### The ionisation energy of films with (010) faces and the search for a match

Can one of 11 films with (010) faces reach an ionisation energy of 4.9 eV? A match within 0.1 eV counts. We test candidates one after another with PBE, run in VASP 6.6.1. Earlier calculations give the band gap of each candidate. The table lists them.

| candidate | crystal structure | film | band gap (eV) |
|---|---|---|---|
| Al4GaSb4As(010) | Cm | 8.7 Å | 0.84 |
| Cs6InAs3(010) | P2_1/m | 12.9 Å | 0.22 |
| Si3GeC4(010) | Cm | 7.1 Å | 0.34 |
| Al4InAs2P3(010) | Cm | 6.0 Å | 0.50 |
| La2S2O(010) | Pnma | 4.1 Å | 2.74 |
| ZnWO4(010) | P2/c | 11.6 Å | 3.01 |
| Si3GeO8(010) | Immm | 9.1 Å | 2.85 |
| MgSiP2(010) | Pna2_1 | 4.0 Å | 1.69 |
| Li3Zn2SbO6(010) | C2/m | 13.7 Å | 2.29 |
| GaAlSb2(010) | Pmc2_1 | 22.7 Å | 0.55 |
| Ga3AlN4(010) | Cm | 6.4 Å | 1.94 |

Earlier results for films with (010) faces show a pattern. Those with a larger band gap mostly have a higher ionisation energy. This guides the choice of the next candidate.

The first candidate is Si3GeO8(010). Its ionisation energy comes out at 7.7 eV. That is too high. So the next crystal should have a smaller band gap. We pick Al4GaSb4As(010), with 0.84 eV. It gives 4.9 eV. So the search has found its crystal. It took two runs.